### Tuning the volume per atom of GaAlSb2 (R3m) by share of Al replaced by In

For GaAlSb2 (R3m), we want the share of Al replaced by In at which its volume per atom equals 29.70 Å³ within 0.10 Å³. Runs with LDA in the unnamed code settle this. Only the settings 0, 25, 50, 75 and 100 % were available for the calculations.

The search begins at 0 %, with a result of 28.08 Å³. Our first run used the outermost setting there is, and the value it gave is too low. That leaves just one side to explore, so we move on to 25 %, which yields 28.68 Å³. Drawing a straight line through the last two results, we expect the target at about 67 %. The nearest setting we can use is 75 %. It gives 29.95 Å³. Since the results at 25 % and 75 % bracket the target, the next run is at 50 %, in between. The result is 29.31 Å³. The results for 50 % and 75 %, two neighbouring settings, bracket the target of 29.70 Å³, but each lies outside the tolerance. The nearest is the one for 75 %, which gives 29.95 Å³. A straight line between the two results crosses the target at about 65 %.